**Reaching a target density in ScVO4 (I4_1/amd) by adjusting the biaxial strain in the (001) plane**

The question here is at which biaxial strain in the (001) plane the density of ScVO4 (I4_1/amd) reaches 3.710 g/cm³, within 0.008 g/cm³. We answer it with PBEsol calculations in Quantum ESPRESSO 7.5. The available settings are limited to 0, +1, +2 and +3 %.

The first run, at 0 %, gives 3.810 g/cm³. Our current value is too high, and stretching a crystal usually lowers its density. The search therefore moves to +1 %, which gives 3.761 g/cm³. From a straight line through the previous two runs, the estimate is about +2.0 %. The next run is at +2 %, as near to it as we can get, giving 3.710 g/cm³. That is within the tolerance, so the search ends here.